I wanted one of 15 crystals that contain mercury with a minimum direct gap of 0.75 eV, within 0.09 eV. The candidates were calculated one by one with rVV10 in the unnamed code. These are the volume per atom values from earlier calculations, one per candidate:

| candidate | structure | volume per atom (Å³) |
|---|---|---|
| CdHg3O4 | Pm | 16.200 |
| Hg2TeO3 | Pma2 | 20.361 |
| HgO | Pnma | 17.069 |
| HgPbS2 | P3m1 | 31.247 |
| HgH4C3NF2 | P-1 | 10.079 |
| HgPbTe2 | P3m1 | 42.131 |
| HgGe2Br6 | P-3m1 | 30.101 |
| HgH3CSO3 | C2/c | 12.665 |
| HgSe | P3_221 | 27.555 |
| HgH4C3Br2N | P-1 | 15.282 |
| HgI2 | P4_2/nmc | 41.005 |
| HgH4C3NCl2 | P-1 | 13.821 |
| HgH6C2 | P2_1/c | 10.604 |
| HgPbSe2 | P3m1 | 35.309 |
| HgH14C14N2Cl2O | P-1 | 10.927 |

Among crystals that contain mercury, the earlier data show volume per atom and minimum direct gap mostly moving in opposite directions: a larger volume per atom usually means a smaller minimum direct gap. The choice of candidates follows that.

The first calculation is for HgH4C3NF2. It gives 2.20 eV.

Too high. Moving to a larger volume per atom, the next candidate is HgGe2Br6 (30.101 Å³), which gives 1.73 eV.

That's too high, so next is a crystal with a larger volume per atom: HgPbTe2, at 42.131 Å³. It gives 0.36 eV.

Drawing a straight line through the previous two points, the target should be near a volume per atom of 38.706 Å³. The nearest remaining candidate is HgI2, at 41.005 Å³, which gives 0.78 eV.

This one meets the target of 0.75 eV, so the search ends here after four runs.